For Sr2TaInO6 (C2/m), the biaxial strain in the (100) plane giving a minimum direct gap of 3.64 eV, with a tolerance of 0.02 eV, was searched for. The calculations were carried out at the PBE level using GPAW. For this search, computations are limited to the settings 0, +1, +2 and +3 %.

The first run, at 0 %, gave 3.83 eV.

A value above the target was obtained in the first run, which used a setting at one end of the range. The search is therefore continued on the one remaining side, with +1 %. The result is 3.73 eV.

A linear estimate from the two most recent runs gives about +1.9 %. Since +2 % is the nearest available setting, it was used. The result was 3.63 eV.

The target of 3.64 eV is thus met within the tolerance, and the search is ended after three runs.